This search looks for the biaxial strain in the (001) plane that brings the minimum optical phonon frequency of Hf2Au (I4/mmm) to 78.8 cm⁻¹. A deviation of up to 0.4 cm⁻¹ is accepted. All runs use revPBE in SIESTA. The set of possible settings was limited to 0, +1.5, +3 and +4.5 %.

At +1.5 %, the calculation yields 82.0 cm⁻¹. The target is lower than this. A second point at +4.5 % is taken to find the direction. It returns 79.0 cm⁻¹. The result falls within the tolerance. In total, the search took two runs.